Our question: among 10 crystals of space group C2/m that contain carbon, which one has a formation energy of −1.14 eV/atom, to within 0.09 eV/atom? Each candidate is calculated separately with r2SCAN in VASP 6.6.1.

Here is the mean nearest-neighbour distance for each candidate, as found in earlier calculations.

```
candidate	mean nearest-neighbour distance (Å)
Hf3Nb3C2N4	2.2214
Si3C2	1.8025
Zr6CN5	2.2844
Mg2C3	1.6866
Ta6CN2	2.1785
Ti6CN5	2.1031
Cd2HgC3N6	1.5225
ZrTa5C6	2.2325
HfV3C4	2.0681
CdHg2C3N6	1.5275
```

A useful pattern from earlier results: among crystals of space group C2/m that contain carbon, a larger mean nearest-neighbour distance mostly comes with a lower formation energy. We will use this as a guide. We start with Si3C2. The calculation gives 0.32 eV/atom. Too high. The next candidate should have a larger mean nearest-neighbour distance, so we take Zr6CN5, at 2.2844 Å, and get −1.86 eV/atom. If the mean nearest-neighbour distance and the result were linked by a straight line, the target would sit at about 2.1252 Å. We choose Ti6CN5, whose mean nearest-neighbour distance of 2.1031 Å is closest, and get −1.85 eV/atom. The result is below the target. Following the rule of thumb, we move to a smaller mean nearest-neighbour distance and choose HfV3C4 (2.0681 Å), which gives −0.66 eV/atom. The search is now finished, and it has not found the crystal we were after. From the rule behind the search and the values computed so far, the mean nearest-neighbour distance should fall between 2.0681 Å and 2.1031 Å. Checking the remaining candidates shows that none of them is in this range. The nearest result came from HfV3C4, at −0.66 eV/atom.